At which pressure does the volume per atom of PtRu (WC type) come to 14.259 Å³, within 0.020 Å³? Calculations with PET-MAD-S 1.6 in UPET 0.3.1 answer this. Only the settings 0, 2, 4, 6 and 8 GPa can be used for the calculations.

The first run, at 0 GPa, gives 14.372 Å³.

The value so far is too high. Since pressure lowers the volume per atom, the next run moves to 4 GPa, which gives 14.174 Å³.

Drawing a straight line through the last two results gives about 2.3 GPa for the target. The closest setting that can be run is 2 GPa. It gives 14.271 Å³.

The value falls within the tolerance of the target, which completes the search in three runs.